Finding the pressure that gives Au2Bi (cubic Laves) the wanted shear modulus

To find the pressure that brings the shear modulus of Au2Bi (cubic Laves) to 34.35 GPa, within a tolerance of 0.40 GPa, a sequence of PBEsol calculations was run with VASP 6.6.1. Only the settings 0, 2, 4 and 6 GPa are accessible to the calculations, which restricts the comparison to these points.

Starting at 0 GPa, one obtains 28.68 GPa. A value that is too low at the very end of the range leaves only the settings on one side to be tried, and the search accordingly moved to 2 GPa, where the result was 31.43 GPa. The last two results, joined by a straight line, point to a setting of about 4.1 GPa. The nearest one, 4 GPa, gives 34.07 GPa. As this result falls within the tolerance around the target of 34.35 GPa, the search stopped at this point.